Calculations with PBE in FLEUR were run to find the biaxial strain in the (001) plane that brings the minimum direct gap of HfTiPb2O6 (Fm-3m) to 2.53 eV, within 0.02 eV. Structural relaxation preceded the calculations and was done with PBEsol. At present, runs can be set up at 0, +0.75, +1.5 and +2.25 % only.

The first run, at 0 %, gives 2.57 eV.

A value that is too high, from a first run at an extreme setting, leaves settings on one side only. Next in line was +1.5 %, which gave 2.38 eV.

The target lies between the results at 0 % and +1.5 %, so the next run is at +0.75 %, between them. It gives 2.47 eV.

The search ends without a match. Between 0 % and +0.75 %, which are neighbours among the available settings, the target of 2.53 eV is bracketed, yet both results miss the tolerance. The nearer one belongs to 0 % (2.57 eV), and linear interpolation puts the target at about +0.30 %.